Na2PdC2 (P-3m1): setting the volume per atom by biaxial strain in the (0001) plane

For Na2PdC2 (P-3m1), the biaxial strain in the (0001) plane is varied until the volume per atom reaches 18.985 Å³, within 0.070 Å³. Each value comes from PBE in GPAW. Runs are only possible at the settings -2, -1, 0, +1 and +2 %.

Starting at 0 %, the result is 18.456 Å³. Stretching a crystal usually gives it more volume. With the value so far too low, the search continues at +2 %, which yields 19.170 Å³. With the target between 0 % and +2 %, +1 % is the next setting. The result is 18.812 Å³. No setting reaches the target. +1 % and +2 % are neighbouring settings whose results bracket 18.985 Å³, but neither lies within the tolerance. The closer one is +1 %, with 18.812 Å³. A straight line between the two results reaches the target at about +1.5 %.

The table below lists all runs described above, in the order in which they were made.

\begin{tabular}{lr}
\hline
strain (\%) & volume per atom (Å³) \\
\hline
0 & 18.456 \\
2 & 19.170 \\
1 & 18.812 \\
\hline
\end{tabular}